This memo tracks a search: for TiPdSi2 (Pmn2_1), what thickness of a film with (100) faces brings the density of states near the Fermi level to 0.55 states/eV per atom within 0.02 states/eV per atom? Each run uses PBE in CP2K. We can run the calculations at 3.9, 5.9, 7.8 and 9.8 Å and at no other settings.

We start at 9.8 Å and get 0.47 states/eV per atom. The starting run used an end-of-range setting, and the result undershot. Only one side is left to try, so 5.9 Å comes next, with a result of 0.68 states/eV per atom. Since 5.9 Å and 9.8 Å bracket the target, we try 7.8 Å, which sits between them, and get 0.55 states/eV per atom. The search ends here, since this is within the tolerance. Total: three runs.